# Search among crystals that contain titanium for a crystal with a set formation energy

The question addressed is which of 12 crystals that contain titanium has a formation energy of -2.902 eV/atom, within 0.100 eV/atom. The formation energy is calculated one candidate at a time with r2SCAN in GPAW. The following table lists the mean nearest-neighbour distance of the candidates, taken from earlier calculations.

| candidate | mean nearest-neighbour distance (Å) |
|---|---|
| TiO2 (P3_221) | 1.810 |
| HfTiN (Cmmm) | 2.136 |
| Ba2TiSnO6 (P4/mmm) | 2.176 |
| SrTi2PbO6 (P4/mmm) | 2.121 |
| TiTaSiC (R3m) | 2.286 |
| TiCoBi (half-Heusler) | 2.592 |
| CaTiO3 (R3m) | 1.989 |
| HfTiNb2Si4 (Pm) | 2.511 |
| Cs2TiPCl (P-6m2) | 3.026 |
| Rb2TiCl6 (Fm-3m) | 2.613 |
| HfTiTa2Si8 (Cm) | 2.513 |
| TiCoSb (half-Heusler) | 2.534 |

The selection is guided by a trend seen in earlier results for crystals that contain titanium: where the mean nearest-neighbour distance is larger, the formation energy is mostly higher as well.

A first calculation was made for TiTaSiC, giving -0.615 eV/atom. That is too high, so the next candidate should have a smaller mean nearest-neighbour distance: CaTiO3, with a mean nearest-neighbour distance of 1.989 Å. It gives -3.366 eV/atom. According to a straight line through the last two results, a mean nearest-neighbour distance of about 2.039 Å is needed. The nearest remaining candidate, SrTi2PbO6 (2.121 Å), gave -2.967 eV/atom. The target of -2.902 eV/atom is met by this crystal, so the search is ended here.